# Finding the biaxial strain in the (001) plane at which AlIn7AsP7 (Pm) reaches a target volume per atom

For AlIn7AsP7 (Pm), we look for the biaxial strain in the (001) plane that gives a volume per atom of 25.59 Å³ within 0.03 Å³. Each run is a calculation with PBEsol in VASP. Each run must use one of the following settings: 0, +0.5, +1 and +1.5 %.

The run at +0.5 % serves as a starting point and gives 25.22 Å³.

Because the current value is too low and stretching a crystal usually gives it more volume, the setting is moved accordingly. The run at +1.5 % gives 25.58 Å³.

This meets the target: at +1.5 %, the value is 25.58 Å³.